A crystal with a minimum direct gap of 1.91 eV, within 0.08 eV, is sought among 10 crystals that contain selenium. One candidate at a time is calculated with r2SCAN in GPAW 26.7.0.

We list the formation energy of the candidates in the table below. The values are taken from earlier calculations.

| candidate | formation energy (eV/atom) |
|---|---|
| TaTl3Se4 (I-43m) | -0.71 |
| ZnCdSe2 (P3m1) | -0.77 |
| Sn4Te2SeS (Pm) | -0.32 |
| LaTlSe2 (R-3m) | -1.66 |
| In4TeSe2S (Fmm2) | -0.51 |
| Zn2SeS (P-6m2) | -0.57 |
| HfCu2HgSeS3 (Cm) | -0.74 |
| Pb2SeS (P4/nmm) | -0.67 |
| AlCuSeS (Cc) | -0.87 |
| MgAl2Se4 (spinel) | -1.12 |

Among crystals that contain selenium, a higher formation energy mostly goes with a smaller minimum direct gap. This is known from earlier results. We use it to choose the next candidate.

The search starts with ZnCdSe2, which gives 1.22 eV. Since the value is too low, MgAl2Se4 is taken next for its lower formation energy of -1.12 eV/atom. The result is 2.26 eV. Drawing a straight line through the last two results gives a formation energy near -1.00 eV/atom. AlCuSeS, with a formation energy of -0.87 eV/atom, is the nearest candidate left and yields 1.89 eV. The crystal therefore meets the target. No further candidates were examined.